### Control of band gap in Ga6As5P (Cm) by biaxial strain in the (001) plane

The aim is to find the biaxial strain in the (001) plane at which Ga6As5P (Cm) has a band gap of 0.51 eV, within 0.01 eV. The band gap is calculated with PBEsol in GPAW. The geometries were taken from an earlier relaxation with PBE. Calculations are available only at -2.25, -1.5, -0.75 and 0 %.

We start at −1.5 %, which gives 0.47 eV. This falls short of the target. A second run at 0 % is needed to find the direction, and it gives 0.35 eV. A linear estimate from the last two runs places the target near −2.00 %. The closest setting that can be run is −2.25 %, and it gives 0.51 eV. With this result inside the tolerance, the search is complete after three runs.